We looked for the share of V replaced by Nb that brings the mean nearest-neighbour distance of V (bcc) to 2.7059 Å (tolerance 0.0100 Å), calculating with PBEsol in VASP. The settings open to us are limited to 0, 25, 50, 75 and 100 %.

Starting at 25 %, we obtain 2.6378 Å.

Too low, but a single run gives no direction, so we added a run at 50 %. It gives 2.7070 Å. That is within the tolerance of the target, so the search stops here.